Search over share of Ti replaced by Zr for a chosen lattice parameter c of TiO (P-62m)

The task is to find the share of Ti replaced by Zr at which TiO (P-62m) has a lattice parameter c of 3.05 Å, to within 0.02 Å. I use PBE in VASP for the runs. Only the following settings can be used for a run: 0, 16.7, 50, 83.3 and 100 %.

At 100 %, the first calculation yields 3.20 Å. Because the first run, at the end of the range, gave a value that was too high, I could only move in one direction. I chose 83.3 % and obtained 3.15 Å.

A linear estimate from the last two runs puts the target near 50 %, so I run at 50 %, the closest setting available. It gives 3.05 Å. With that, the target is met and no further runs are needed.